**Selecting one of the nitrogen-doped crystals by its gap between filled and empty levels**

Which of 9 nitrogen-doped crystals has a gap between filled and empty levels of 0.13 eV, within 0.02 eV? Candidates are calculated one at a time with PBEsol in the unnamed plane-wave code.

For each candidate, the change in volume per atom has been calculated before. These values are summarised in the table that follows.

| candidate | crystal structure | defect | change in volume (%) |
|---|---|---|---|
| Ba2LaRuO6 | R-3 | N-doped, cell of 30 atoms | 0.35 |
| ZnWO4 | P2/c | N-doped, cell of 24 atoms | 0.73 |
| Sr2ZrHfO6 | I4/m | N-doped, cell of 40 atoms | 0.49 |
| CsCuC2 | P4_2/mmc | N-doped, cell of 32 atoms | -1.12 |
| Na2SO4 | Fddd | N-doped, cell of 28 atoms | 1.07 |
| Ba3SrMo4O16 | P1 | N-doped, cell of 48 atoms | 0.23 |
| Mg3TeO6 | R-3 | N-doped, cell of 40 atoms | 0.76 |
| NaCu7O4 | C2/m | N-doped, cell of 24 atoms | -0.47 |
| SiGeO4 | C2 | N-doped, cell of 36 atoms | 0.41 |

Earlier results are available for nitrogen-doped crystals. They show that the gap between filled and empty levels mostly rises with the change in volume per atom, so a larger change in volume per atom points to a larger gap between filled and empty levels. This guides the selection.

The search starts with N-doped Ba2LaRuO6, which gives 0.02 eV.

The value lies below the target. The next choice is N-doped Sr2ZrHfO6, with a larger change in volume per atom of 0.49 %. It gives 0.00 eV.

Contrary to the expected trend, N-doped Sr2ZrHfO6 lies further from the target. The change in volume per atom alone does not decide the outcome. Since the value is too low, N-doped Mg3TeO6 is taken next for its larger change in volume per atom of 0.76 %. The result is 0.49 eV.

Too high a result calls for a smaller change in volume per atom. The candidate N-doped ZnWO4, at 0.73 %, gives 0.13 eV.

The result agrees with the target of 0.13 eV within the tolerance. This crystal is the one looked for.